## Controlling the minimum direct gap of ZnTe (zinc blende) by pressure

At what pressure does the minimum direct gap of ZnTe (zinc blende) reach 2.261 eV within 0.030 eV? Runs with HSE06@PBE in GPAW 26.7.0 settle this. Geometries come from a separate, earlier relaxation with PBEsol. Calculations are available only at 0, 1.5, 3 and 4.5 GPa, so the answer must be chosen from these settings.

Starting at 0 GPa gives 2.202 eV. The value from the first run, made at a limiting setting, falls below the target. The search therefore continues on the only side left, where 3 GPa gives 2.501 eV. Since the runs at 0 GPa and 3 GPa bracket the target, 1.5 GPa is tried next and gives 2.358 eV. Between the neighbouring settings 0 GPa and 1.5 GPa the result crosses 2.261 eV, but no available setting lands within the tolerance. The closest is 0 GPa, at 2.202 eV. A linear estimate puts the crossing at about 0.6 GPa.